### Selecting from crystals that contain selenium by formation energy

The question here is which of 8 crystals that contain selenium has a formation energy of -0.69 eV/atom, within 0.02 eV/atom. The formation energy is calculated one candidate at a time with PBEsol in the unnamed code.

For all candidates, the mean atomic mass is known in advance. The values are as follows.

| candidate | mean atomic mass (u) |
|---|---|
| Hg5Te2Se3 (R3m) | 149.5 |
| Zn3CdSe2S2 (R3m) | 66.3 |
| W2MoSe9 (Cmmm) | 97.9 |
| CoSe (NiAs type) | 69.0 |
| Zn6Se5S (C2/m) | 68.3 |
| Zn4SeS3 (P3m1) | 54.6 |
| Sn2SeS3 (R-3m) | 68.8 |
| Al2Ag2Se3S (C2) | 67.3 |

In earlier results for crystals that contain selenium, crystals with a higher mean atomic mass were mostly found to have a higher formation energy. This is taken into account when selecting the next candidate.

We start with Zn4SeS3, which gives -0.78 eV/atom.

To bring the value up, we go to a higher mean atomic mass. The candidate Al2Ag2Se3S, at 67.3 u, gives -0.62 eV/atom.

From a linear estimate through the last two results, the target lies near a mean atomic mass of 61.7 u. The closest remaining candidate is Zn3CdSe2S2, at 66.3 u, which gives -0.69 eV/atom.

This is the crystal that was looked for, so the search ends here.